### Which of the indium vacancies reaches a chosen defect formation energy

Among 13 indium vacancies, we seek a defect formation energy of 2.616 eV, allowing a deviation of 0.200 eV. Calculations with PBEsol in the unnamed code proceed one candidate at a time.

Previous calculations provide the outward shift of the neighbours of all candidates, and the following table summarizes them.

```json
[
  {"candidate": "Y2ScInN4", "crystal structure": "C2/m", "defect": "In vacancy, cell of 31 atoms", "mean outward shift of neighbours (Å)": 0.140},
  {"candidate": "Al2Ga2In3Sb7", "crystal structure": "R3m", "defect": "In vacancy (site 2 of 3), cell of 41 atoms", "mean outward shift of neighbours (Å)": -0.518},
  {"candidate": "La2InNi2", "crystal structure": "P4/mbm", "defect": "In vacancy, cell of 29 atoms", "mean outward shift of neighbours (Å)": 0.065},
  {"candidate": "AlGaIn3Sb5", "crystal structure": "R3m", "defect": "In vacancy (site 1 of 3), cell of 39 atoms", "mean outward shift of neighbours (Å)": -0.473},
  {"candidate": "ScInCu2O4", "crystal structure": "P-3m1", "defect": "In vacancy, −1% biaxial strain in the (0001) plane, cell of 31 atoms", "mean outward shift of neighbours (Å)": 0.164},
  {"candidate": "In7SbAs6", "crystal structure": "I-4m2", "defect": "In vacancy (site 4 of 4), cell of 27 atoms", "mean outward shift of neighbours (Å)": -0.602},
  {"candidate": "AlGaInP3", "crystal structure": "C2", "defect": "In vacancy (site 2 of 2), cell of 35 atoms", "mean outward shift of neighbours (Å)": 0.236},
  {"candidate": "ScInN2", "crystal structure": "P3m1", "defect": "In vacancy, −2% biaxial strain in the (0001) plane, cell of 35 atoms", "mean outward shift of neighbours (Å)": 0.164},
  {"candidate": "In2Ag3Au3", "crystal structure": "Pmm2", "defect": "In vacancy, cell of 31 atoms", "mean outward shift of neighbours (Å)": -0.082},
  {"candidate": "AlGaIn4P6", "crystal structure": "Cm", "defect": "In vacancy (site 2 of 4), cell of 35 atoms", "mean outward shift of neighbours (Å)": -0.422},
  {"candidate": "GaInS2", "crystal structure": "–", "defect": "In vacancy, sheet, cell of 35 atoms", "mean outward shift of neighbours (Å)": -0.455},
  {"candidate": "Ga4In3Sb6As", "crystal structure": "Cm", "defect": "In vacancy (site 3 of 3), cell of 27 atoms", "mean outward shift of neighbours (Å)": -0.521},
  {"candidate": "Sc3InN4", "crystal structure": "R-3m", "defect": "In vacancy, cell of 31 atoms", "mean outward shift of neighbours (Å)": 0.098}
]
```

Earlier calculations on indium vacancies reveal a trend: the crystals with a larger outward shift of the neighbours mostly show a higher defect formation energy as well. The search follows this trend.

For the In vacancy in AlGaIn4P6, our first candidate, the calculation yields 4.061 eV.

Since the result exceeds the target, the next candidate has a smaller outward shift of the neighbours. We take the In vacancy in In7SbAs6 (-0.602 Å) and find 2.291 eV.

A straight line through the last two results puts the target at an outward shift of the neighbours of about -0.569 Å. Among the remaining candidates, the In vacancy in Ga4In3Sb6As comes nearest (-0.521 Å), and it gives 1.829 eV.

The rule of thumb fails for the In vacancy in Ga4In3Sb6As, whose result lies further from the target. The outward shift of the neighbours therefore does not determine everything, and we carry on. We are below the target and move to the In vacancy in GaInS2, whose outward shift of the neighbours of -0.455 Å is larger. This gives 2.690 eV.

The crystal therefore satisfies the condition, and the search stops here.